Here we have 11 crystals of four elements, and we look for one with a maximum zone-centre phonon frequency without LO shift of 684.92 cm⁻¹, within 20.00 cm⁻¹. The maximum zone-centre phonon frequency without LO shift is calculated for one candidate at a time with PET-OMat-S in UPET 0.3.1.

The table below lists the volume per atom for each candidate, taken from earlier calculations.

```
candidate	volume per atom (Å³)
AlGa4As2P3 (R3m)	21.963
Mn2NiPdSb2 (R3m)	18.660
VW2MoSi8 (Cmmm)	13.480
BaMnBiP (I4/mmm)	27.525
Li2Cd2SbN (R3m)	19.075
BaTiAl4Au4 (P4mm)	20.662
GaPb2BiO6 (P4/mmm)	14.118
Al5GaInAs7 (Cm)	24.343
Hf2WGeO8 (Pmm2)	10.900
Zr2TiPtSi4 (Pm)	16.289
CdGeTeS (R3m)	25.302
```

Here is a helpful pattern from earlier results: among crystals of four elements, the maximum zone-centre phonon frequency without LO shift mostly falls as the volume per atom rises. So we let the volume per atom guide our choice. Our first candidate, CdGeTeS, gives 200.09 cm⁻¹. That is too low, so next we try a crystal with a smaller volume per atom: Hf2WGeO8, whose volume per atom is 10.900 Å³. It gives 681.40 cm⁻¹. The result for Hf2WGeO8 is 681.40 cm⁻¹, which meets the target. We can stop here, after two runs.